The pressure at which ZrHfO4 (Pc) reaches the lattice parameter c I was after

My question here is simple: what pressure brings the lattice parameter c of ZrHfO4 (Pc) to 5.0665 Å, give or take 0.0100 Å? To find out, I ran PBEsol calculations in VASP. Only the following settings could be computed: 0, 2.5, 5, 7.5 and 10 GPa.

The first calculation, at 0 GPa, comes out at 5.2699 Å. So far the value was too high. It is well established that pressure usually shortens the lattice parameters, so the next setting to try was 5 GPa, and it gave 5.1698 Å. The linear estimate from the last two runs is about 10.2 GPa. The nearest setting I can use is 10 GPa, which gives 5.0663 Å. That result lies within the tolerance, so three runs were all it took.